The goal is a density of 11.8 g/cm³, within 0.1 g/cm³, among 12 crystals that contain antimony. We calculate candidates one by one with PBE in VASP 6.6.1.

The table lists the mean atomic mass of each candidate, which is already known.

| candidate | structure | mean atomic mass (u) |
|---|---|---|
| BiSb2Se | P4/mmm | 133 |
| ScBSb3 | P6/mmm | 84 |
| Ta4Sb | I4/mmm | 169 |
| YSb3As4 | Pm-3m | 94 |
| B4SbP3 | Pmm2 | 32 |
| SbS5 | P6/mmm | 47 |
| Ge2Sb2Se | P4/mmm | 94 |
| Ga2SbP3 | P4/mmm | 59 |
| Cs2AgSbF6 | Fm-3m | 61 |
| InSb2As3 | P4/mmm | 97 |
| Al3InSb4 | P3m1 | 85 |
| CdSb2O2 | P6/mmm | 78 |

Earlier results for crystals that contain antimony suggest a rule of thumb. If the mean atomic mass is higher, the density is mostly higher as well, and this steers the search. We start with Ga2SbP3, which gives 5.5 g/cm³. Too low, so we pick Ta4Sb, with a higher mean atomic mass of 169 u, and get 11.8 g/cm³. This is the crystal we look for, and no further candidates are needed.